**Which pressure brings the density of LiF (rock salt) to its target value**

For LiF (rock salt) we set out to find the pressure at which its density reaches 2.78 g/cm³, within 0.02 g/cm³, by calculation with PET-OMAD-S in UPET. The set of settings we were able to run comprises 0, 3, 6 and 12 GPa and nothing else.

Our starting point was 0 GPa, where the calculation gave 2.69 g/cm³.
Since pressure raises the density, and the value found so far was too low, the search shifted to 6 GPa, where the result was 2.88 g/cm³.
A linear estimate from the latest two points places the target at roughly 2.8 GPa, and the run at the nearest setting, 3 GPa, returned 2.78 g/cm³.
That is close enough to the target of 2.78 g/cm³, and no further runs were needed.